For SiC (wurtzite), we look for the thickness of a hydrogen-capped film with (11-20) faces that brings the band gap to 3.935 eV, within 0.040 eV. Each run uses BLYP+D3 in SIESTA 5.4.2. The structures we start from come out of an earlier relaxation with PBEsol, not with the method used here. Here the calculations cover 4.6, 6.2, 7.7 and 9.2 Å and no other settings.

Our first try is at 6.2 Å, and it comes out at 3.704 eV. We're below the target, but with a single run we can't tell which direction helps. So we run at 7.7 Å and get 3.379 eV. That step goes the wrong way, so we cross over to 4.6 Å, on the other side, and get 3.954 eV. Close enough: the result sits within the tolerance, so the search ends here.